Finding the biaxial strain in the (11-20) plane that gives Al2FeCoAs2 (R-3m) a target mean nearest-neighbour distance

The goal is the biaxial strain in the (11-20) plane that brings the mean nearest-neighbour distance of Al2FeCoAs2 (R-3m) to 2.403 Å, within 0.002 Å. We calculate with PBE in GPAW. The data set contains runs at -2, -1, 0, +1 and +2 % only.

The search begins at -2 %, which gives 2.388 Å. So far the result is too low. Because stretching a crystal usually moves its atoms apart, the next run uses 0 % and obtains 2.420 Å.

Drawing a straight line through the last two results, we expect the target at about -1.1 %. The run at -1 %, the nearest option, yields 2.404 Å. That matches the target of 2.403 Å within the tolerance, and the search ends after three runs.